Finding the pressure at which SeBr (Aea2) reaches a target density

To find the pressure that gives SeBr (Aea2) a density of 5.699 g/cm³ (within 0.060 g/cm³), I ran a series of rev-vdW-DF2 calculations in VASP. Only the following settings can be run: 0, 2, 4, 6 and 8 GPa.

I started at 0 GPa, which gives 4.619 g/cm³. So far the result is too low, and because pressure raises the density, the search moves to 4 GPa. That run gives 5.450 g/cm³.

The linear estimate from the last two runs is about 5.2 GPa. The nearest setting I can use is 6 GPa, and it gives 5.669 g/cm³. That falls within the tolerance around the target, which ends the search.

To keep track, this table collects each run mentioned above in chronological order.

| pressure (GPa) | density (g/cm³) |
|---|---|
| 0 | 4.619 |
| 4 | 5.450 |
| 6 | 5.669 |